## Which of the crystals that contain nitrogen has the wanted density

Using PBE in the unnamed code, we calculate the density of 11 crystals that contain nitrogen one by one until a value of 4.63 g/cm³, within 0.10 g/cm³, is found. The table below gives the mean atomic mass of each candidate, which is known beforehand.

| candidate | mean atomic mass (u) |
|---|---|
| PbHNO4 (P2_1/m) | 41 |
| Ge2N (P6/mmm) | 53 |
| V2BN (P4/mmm) | 32 |
| YAl3N4 (Cmmm) | 28 |
| Mg5ZrN2 (P6/mmm) | 30 |
| Mg3Sn2N2 (P-3m1) | 48 |
| AlN (P3m1) | 20 |
| Y3N2 (P6/mmm) | 59 |
| Al3N4 (R-3m) | 20 |
| Hf2TaN4 (C2/m) | 85 |
| LaYN2 (P6mm) | 64 |

To guide the choice, we rely on earlier results for crystals that contain nitrogen: in these, a higher mean atomic mass is mostly found together with a higher density. The search opens with Ge2N, which gives 5.83 g/cm³. The result lies above the target, and we therefore turn to a crystal with a lower mean atomic mass: PbHNO4, whose mean atomic mass is 41 u. It gives 4.50 g/cm³. From a straight line through the two latest results, the target should be near a mean atomic mass of 42 u. The nearest candidate left is Mg3Sn2N2, at 48 u, with a result of 4.62 g/cm³. Since the result falls within the tolerance, the search ends with this crystal.